### A search among crystals of space group P4/mmm that contain germanium for a given elastic constant C13

Target: an elastic constant C13 of 117 GPa, within 5 GPa. Candidates: 12 crystals of space group P4/mmm that contain germanium. Method: SevenNet-l3i5 in SevenNet, one candidate per run.

The table lists the mean nearest-neighbour distance of each candidate, taken from earlier calculations.

| candidate | mean nearest-neighbour distance (Å) |
|---|---|
| GeSnTe2 | 3.11 |
| Ni5GeAs | 2.40 |
| Ca6SiGeO2 | 2.55 |
| Ba2HfGeO6 | 2.17 |
| Ba2GePbO6 | 2.18 |
| VCd2Ge | 2.87 |
| Mg4SiGe | 2.76 |
| ZnRu2Ge | 2.62 |
| Mg4GeSn | 2.83 |
| ZrTiGe2O6 | 2.09 |
| GePbSeS | 2.93 |
| FeGe2 | 2.48 |

Earlier results for crystals of space group P4/mmm that contain germanium show that a larger mean nearest-neighbour distance mostly goes with a lower elastic constant C13. This guides the choice.

The search begins with Mg4GeSn, which gives 37 GPa.

Since the value is too low, we try Ni5GeAs. Its mean nearest-neighbour distance of 2.40 Å is smaller. The result is 147 GPa.

By a straight line through the last two points, the target lies near a mean nearest-neighbour distance of 2.52 Å. We take Ca6SiGeO2, with 2.55 Å, and obtain 45 GPa.

A straight line through the last two results puts the target at a mean nearest-neighbour distance of about 2.44 Å. Of the remaining candidates, FeGe2 comes nearest, at 2.48 Å. It gives 117 GPa.

This is the crystal sought. In total, four runs were made.